The aim here is to find the strain along [010] under uniaxial stress at which the uniaxial stress of W3MoO12 (Pmm2) equals −3.0 GPa to within 0.7 GPa. The calculations use PBEsol as implemented in the unnamed code. Calculations are available only at -3, -1.5, +1.5 and +3 %.

The initial run is made at −3 % and gives −6.6 GPa. It is known that more stretching needs more tensile stress. Given a result that is too low, the search continued with −1.5 %, which gave −3.3 GPa. This meets the target −3.0 GPa within the tolerance, and no further run is needed.